**Using the biaxial strain in the (001) plane to reach a target volume per atom for HfSiC2 (P-4m2)**

Suppose we need the volume per atom of HfSiC2 (P-4m2) to be 13.15 Å³, to within 0.03 Å³. At which biaxial strain in the (001) plane does that happen? Calculations with PBE in GPAW can tell us. For this question, the allowed settings are -2, -1, 0, +1 and +2 %. A run at any other setting is not possible.

To begin, a run at 0 % yields 13.31 Å³. So far the value is too high. Since stretching a crystal usually gives it more volume, the next setting should lie on the side this points to, so we try −2 %. It gives 12.99 Å³. Next, we draw a straight line through the last two points. It meets the target near −1.0 %, so we run at −1 %, the closest setting, and get 13.15 Å³. That is within the tolerance of the target, so the search is finished.